## The band gap of CdSnO3 (R32) as a function of biaxial strain in the (0001) plane

This section follows a search for the biaxial strain in the (0001) plane at which the band gap of CdSnO3 (R32) equals 1.860 eV within 0.010 eV, using HSE06 in VASP 6.6.1. These calculations start from structures relaxed with PBEsol, not with the method used for the properties themselves. Runs exist for -3, -1.5, 0, +1.5 and +3 % and for no other settings, so the question has to be answered on this grid.

The first run, at 0 %, gives 2.065 eV. Too high, then. To learn which way to go, a second run is made at −1.5 %, and it gives 2.126 eV. The value moved away from the target, so the next setting is +1.5 %, on the opposite side. The result is 1.978 eV. Drawing a straight line through the last two results, we expect the target near +3.9 %. We run the closest available setting, +3 %, and obtain 1.862 eV. This is within the tolerance of the target, so the search ends here.